At which biaxial strain in the (0001) plane does YB2 (P6/mmm) have a phonon-limited resistivity at 300 K of 12.99 μΩ cm, to within 0.10 μΩ cm? We address this with r2SCAN calculations in the unnamed plane-wave code. The set of possible settings was limited to -3.6, -2.4, -1.2 and 0 %.

A first calculation at 0 % returns 14.64 μΩ cm. Since the first setting lies at one end of the range, a result that is too high leaves only one side open. The search moves to -1.2 %. This run gives 13.69 μΩ cm.

The last two runs suggest, on a straight line, a setting of about -2.1 %. The closest available choice is -2.4 %, which gives 13.03 μΩ cm. This is close enough to the target value of 12.99 μΩ cm. The search therefore ends.